Goal: find which of 10 crystals of space group P3m1 that contain nitrogen comes to a maximum zone-centre phonon frequency without LO shift of 720.7 cm⁻¹, within 6.0 cm⁻¹. I ran LDA in Quantum ESPRESSO 7.5, one candidate after another. I collected the bulk modulus of the candidates from earlier calculations in this table:

```
candidate,bulk modulus (GPa)
InB2N3,244.66
Y2Al3GaN6,219.82
YGaN2,137.73
Al3GaIn2N6,234.74
YScAlN3,215.37
Al3P2N,106.72
YScGaN3,206.36
AlGaPN,123.97
Sc2Al3GaN6,247.77
YScInN3,197.70
```

I chose the next candidate using a trend from earlier results for crystals of space group P3m1 that contain nitrogen: where the bulk modulus is higher, the maximum zone-centre phonon frequency without LO shift is mostly higher as well.

1. For Sc2Al3GaN6, the first one I calculated, the maximum zone-centre phonon frequency without LO shift is 777.5 cm⁻¹.
2. To bring the value down I chose Al3GaIn2N6, with a lower bulk modulus (234.74 GPa). It gives 739.6 cm⁻¹.
3. By a straight line through the two latest results, the target lies near a bulk modulus of 228.24 GPa. So next is Y2Al3GaN6, at 219.82 GPa: 721.4 cm⁻¹.

This is the crystal I was looking for, so the search ends here.